The biaxial strain in the (10-10) plane at which Si4Ge (R3m) reaches a desired mean nearest-neighbour distance

We look for the biaxial strain in the (10-10) plane that brings the mean nearest-neighbour distance of Si4Ge (R3m) to 2.374 Å, within 0.001 Å, using PET-OMAD-S calculations in UPET. Each candidate setting must come from this list: -1, 0, +1 and +2 %.

At 0 %, the calculation returns 2.359 Å. The current value is too low. It is known that stretching a crystal usually moves its atoms apart, so the search shifts to +1 % and finds 2.369 Å. Still short of the target, we push on to +2 %, which returns 2.374 Å. That meets the target of 2.374 Å within the tolerance, so no further runs are needed.